# Finding a crystal with a set mean nearest-neighbour distance among crystals of two elements

Task: among 11 crystals of two elements, find one with a mean nearest-neighbour distance of 2.4921 Å ± 0.0300 Å. Each candidate is calculated separately with MACE-MPA-0 in MACE. The table gives the known mean atomic mass of every candidate.

| candidate | structure | mean atomic mass (u) |
|---|---|---|
| La2Bi | I4/mmm | 162.27 |
| Ba2S3 | I4_1md | 74.17 |
| Al7Ga | Cmmm | 32.32 |
| Si9Ge5 | C2 | 43.99 |
| TaSi2 | Cmcm | 79.04 |
| MnGa | P4/mmm | 62.33 |
| Fe2Ni | I4/mmm | 56.79 |
| SrTl2 | P6_3/mmc | 165.46 |
| PdPt4 | C2/m | 177.35 |
| CdAu3 | Cu3Au type | 175.83 |
| InCu | Imma | 89.18 |

Guide for the choice: in earlier results for crystals of two elements, the mean nearest-neighbour distance was mostly larger where the mean atomic mass was higher. CdAu3 comes first and gives 2.9759 Å. Too high, so next comes a crystal with a lower mean atomic mass: InCu, at 89.18 u. It gives 2.6452 Å. Linear estimate: mean atomic mass ≈ 49.06 u. Closest remaining candidate: Si9Ge5, at 43.99 u. Result: 2.3900 Å. The linear estimate is a mean atomic mass of about 62.07 u. Of the remaining candidates, MnGa comes closest with 62.33 u, and it gives 2.6594 Å. A straight line through the last two results gives a target mean atomic mass of about 50.94 u. Fe2Ni, at 56.79 u, is the closest one left and yields 2.4942 Å. This is the crystal that was looked for. Total: five runs.